I am looking for the biaxial strain in the (110) plane at which the density of BaTiO3 (cubic perovskite) comes to 5.98 g/cm³ (within 0.01 g/cm³), using PBE in SIESTA. I can only run calculations at the following settings: -0.75, 0, +0.75 and +1.5 %.

I started at 0 %, which gives 5.92 g/cm³.

The value so far was too low. Since stretching a crystal usually lowers its density, I moved to −0.75 %, on the side this points to, and obtained 5.98 g/cm³. Since this is within the tolerance, no further runs were needed.